## Finding a crystal with a given Young's modulus among crystals of space group P-3m1

Among 15 crystals of space group P-3m1, I searched for one whose Young's modulus is 221.1 GPa to within 10.0 GPa. Each candidate was calculated separately with PET-OMat-S in UPET. For each candidate, the mean nearest-neighbour distance from earlier calculations is as follows.

| candidate | mean nearest-neighbour distance (Å) |
|---|---|
| Zr2VN3 | 2.2080 |
| Co3Ni2 | 2.4665 |
| Co3Pd2 | 2.5227 |
| Cs4AgRhC4 | 2.2671 |
| LuScAl2O6 | 1.9345 |
| Ni2Bi3 | 2.7513 |
| HfVWC3 | 2.1755 |
| MnFe3Co2 | 2.4358 |
| Mn9Cu3CN2 | 2.0672 |
| Al6Cu2Pt | 2.5146 |
| NiWP2 | 2.3464 |
| Fe5NiTe6 | 2.5640 |
| NbMnP2 | 2.4079 |
| ZrHf5N6 | 2.2615 |
| LaAl2As2 | 2.6770 |

Earlier results for crystals of space group P-3m1 link the two properties: a larger mean nearest-neighbour distance mostly means a lower Young's modulus. I pick the candidate accordingly.

I began with HfVWC3, whose Young's modulus I calculated as 442.3 GPa. Since the value exceeds the target, I took Fe5NiTe6, whose mean nearest-neighbour distance is larger at 2.5640 Å. The result was 80.0 GPa. Linear estimate: mean nearest-neighbour distance of about 2.4127 Å. Nearest remaining candidate: NbMnP2, 2.4079 Å. Result: 222.8 GPa. That matches the target of 221.1 GPa within the tolerance, so this is the crystal I was after.